On the share of I replaced by Br required for a given lattice parameter b of Ti2I3Cl3 (Pm)

At what share of I replaced by Br does the lattice parameter b of Ti2I3Cl3 (Pm) reach 5.93 Å, to within 0.01 Å? This question is addressed here by calculations with PBE+D3(BJ) in VASP. The set of settings at which calculations were possible is limited to 0, 33.3, 66.7 and 100 %.

The search begins at 66.7 %, where the value obtained is 5.81 Å.

The result falls short of the target, but one run alone does not show which way to move. A second run at 0 % gives 5.93 Å.

This lies within the tolerance around the target of 5.93 Å, and the search ends after two runs.